This search covers 10 crystals that contain barium, and the aim is a mean nearest-neighbour distance of 2.5395 Å within 0.0300 Å. Candidates are calculated one by one with PBEsol in SIESTA. For every candidate, the known mean atomic mass is given in the following table.

```
candidate,structure,mean atomic mass (u)
BaPbSO6,F-43m,52.5
Ba2SnO4,I4/mmm,65.3
Ba2InSbO6,P4/mmm,60.7
BaAg2As2,I4/mmm,100.6
BaCd2As2,P-3m1,102.4
Ba2ScBiO6,R-3,62.5
BaBiO3,R-3,78.9
BaTiAl2O6,P4/mmm,33.5
BaNi2GeAs,C2/m,80.5
BaCdAsF,P4/nmm,85.9
```

In earlier results for crystals that contain barium, the mean nearest-neighbour distance is mostly larger where the mean atomic mass is higher. This is used to choose the next candidate.

1. For Ba2SnO4, the first candidate, the mean nearest-neighbour distance comes out as 2.2333 Å.
2. The value lies below the target, so the search turns to a higher mean atomic mass and takes BaCdAsF, at 85.9 u. This gives 2.7060 Å.
3. A straight line through the last two results puts the target at a mean atomic mass of about 78.6 u. Of those left, BaBiO3 comes nearest (78.9 u), and it gives 2.2841 Å.
4. Linear estimation from the last two results suggests a mean atomic mass of about 83.1 u. With 80.5 u, BaNi2GeAs is the nearest candidate left. It yields 2.5314 Å.

That value lies close enough to 2.5395 Å, and this crystal ends the search after four runs.